## Pressure as a route to a target mean nearest-neighbour distance in MgZn5Sb4 (P-42m)

For MgZn5Sb4 (P-42m), we seek the pressure at which the mean nearest-neighbour distance comes to 2.7552 Å within 0.0040 Å, using PBE calculations in VASP 6.6.1. Calculations are available only at 0, 1.5, 3 and 4.5 GPa, so the answer must be chosen from these settings.

A first calculation at 3 GPa yields 2.7031 Å. It is known that pressure usually brings the atoms closer together. The present value is too low, so the search moves to 0 GPa and obtains 2.7567 Å. With this result inside the tolerance, the search stops. Interpolating between the calculated settings, 2.7552 Å itself corresponds to roughly 0.08 GPa.